Searching crystals that contain gallium for a wanted elastic constant C33

The target was an elastic constant C33 of 186.7 GPa, within 9.0 GPa. The candidates were 14 crystals that contain gallium. I calculated one at a time, with r2SCAN in the unnamed plane-wave code.

Below is what earlier calculations give for the mean nearest-neighbour distance of each candidate.

| candidate | structure | mean nearest-neighbour distance (Å) |
|---|---|---|
| AlGa2In3N6 | P3m1 | 2.00 |
| ScGaIn2O6 | P-6m2 | 2.03 |
| Al3GaIn2Sb6 | P3m1 | 2.70 |
| AlGaIn2S6 | P-6m2 | 2.44 |
| Ga3InP4 | P3m1 | 2.38 |
| Nb2GaC | P6_3/mmc | 2.34 |
| ScGa5N6 | R3 | 1.96 |
| Ga2PN | P3m1 | 2.07 |
| AlGaBi2 | P3m1 | 2.75 |
| GaBP2 | R3m | 2.08 |
| GaIn2SbAs2 | P3m1 | 2.61 |
| GaNi5P | P4/mmm | 2.30 |
| GaCuAg | P3m1 | 2.61 |
| Al5GaN6 | P31m | 1.89 |

Among crystals that contain gallium, a larger mean nearest-neighbour distance mostly goes with a lower elastic constant C33. That guides the choice here.

First up was Al5GaN6. The result was 394.9 GPa.

The result was above the target. So I went to a larger mean nearest-neighbour distance and chose GaIn2SbAs2 (2.61 Å). That gave 109.8 GPa.

A straight line through the two latest results hits the target at a mean nearest-neighbour distance of about 2.42 Å. The best match left is AlGaIn2S6, at 2.44 Å, and it gave 154.6 GPa.

That is too low, so I picked a crystal with a smaller mean nearest-neighbour distance: Nb2GaC, at 2.34 Å. It gave 293.5 GPa.

The last two results, on a straight line, call for a mean nearest-neighbour distance near 2.42 Å. Among the remaining crystals, Ga3InP4 is closest with 2.38 Å. Its result was 184.4 GPa.

That matches 186.7 GPa within the tolerance. This is the one. It took five runs.